The aim is to find the share of Al replaced by Ga at which the longitudinal speed of sound of AlN (wurtzite) reaches 7.566 km/s, within 0.200 km/s. Calculations with r2SCAN in VASP 6.6.1 answer this. The set of possible settings was limited to 0, 25, 50, 75 and 100 %.

The first run, at 75 %, gives 8.087 km/s.

The target is lower than this. A second point at 50 % is taken to find the direction. It returns 8.779 km/s.

A linear estimate from the last two points puts the target near 94 %. We run at 100 %, the closest setting available. The result is 7.550 km/s.

The result is within the tolerance. No further runs are needed.